Problem: 9 single layers that contain iodine are candidates for an ionisation energy of 5.82 eV, within 0.03 eV. We calculate them one by one with PBE in VASP. Start from mean nearest-neighbour distance, known for each candidate from earlier calculations.

\begin{tabular}{lr}
\hline
candidate & mean nearest-neighbour distance (Å) \\
\hline
CrI3 & 2.7365 \\
GeSnI4 & 3.0787 \\
YBiI6 & 3.0560 \\
BiSbI6 & 3.0670 \\
SnI2 & 3.2228 \\
GeI2 & 3.0337 \\
VIBrO & 2.1546 \\
PbI2 & 3.2763 \\
HfIN & 2.4502 \\
\hline
\end{tabular}

Guide: in earlier results for single layers that contain iodine, the ionisation energy is mostly higher where the mean nearest-neighbour distance is larger.

Calculating VIBrO first yields an ionisation energy of 5.69 eV. Too low, so the next pick has a larger mean nearest-neighbour distance: HfIN, 2.4502 Å, giving 5.05 eV. HfIN goes the wrong way, contrary to the rule of thumb. So mean nearest-neighbour distance is not the whole story. We go on. To bring the value up, we choose a larger mean nearest-neighbour distance. BiSbI6 has 3.0670 Å and gives 6.34 eV. A linear estimate places the target at about 2.8184 Å in mean nearest-neighbour distance. Of the remaining crystals, CrI3 (2.7365 Å) is nearest. Result: 5.79 eV. Its value matches 5.82 eV within the tolerance, so this is the crystal looked for.